The task is to find the biaxial strain in the (001) plane for which the density of NbMoC2 (Pmm2) equals 8.367 g/cm³, allowing 0.008 g/cm³. Runs are done with LDA in SIESTA. The available settings are -0.5, 0, +0.5 and +1 %. No runs are possible between or beyond them.

The first calculation, at 0 %, comes out at 8.318 g/cm³. -0.5 % next, because the value is too low and stretching a crystal usually lowers its density. Result: 8.371 g/cm³. Inside the tolerance, so search finished. Total: two runs.